To find the biaxial strain in its plane that brings the electron affinity of InI (single layer) to 2.575 eV (within 0.010 eV), I ran a series of PBE calculations in Quantum ESPRESSO. Before these calculations, the geometries had already been relaxed with PBEsol. My runs are limited to -1.6, -0.8, 0, +0.8 and +1.6 %, with nothing in between.

I started at −0.8 % and got 2.603 eV.

That is too high, and one run doesn't tell me which way to go, so I made a second run at −1.6 %. It gives 2.553 eV.

So the search ends without a match. The neighbours −1.6 % and −0.8 % straddle 2.575 eV, and neither is close enough. I would report −1.6 %, which gave 2.553 eV, and note that a linear estimate places the target near −1.25 %.